Search over biaxial strain in the (010) plane for a target mean nearest-neighbour distance of TaReTe2S2 (Imm2)

Calculations with r2SCAN in VASP were used to find the biaxial strain in the (010) plane giving TaReTe2S2 (Imm2) a mean nearest-neighbour distance of 2.525 Å, within 0.001 Å. The set of settings was fixed in advance at -1.5, 0, +1.5 and +3 %, so runs could be made at these values only.

The first run, at 0 %, gave 2.509 Å. The value so far was too low. Since stretching a crystal usually moves its atoms apart, the next run used +1.5 %, which gave 2.517 Å. From the last two runs, a linear estimate pointed to about +3.0 %. At +3 %, the nearest setting available, the result was 2.525 Å. With this the target was reached within the tolerance. The search took three runs in total.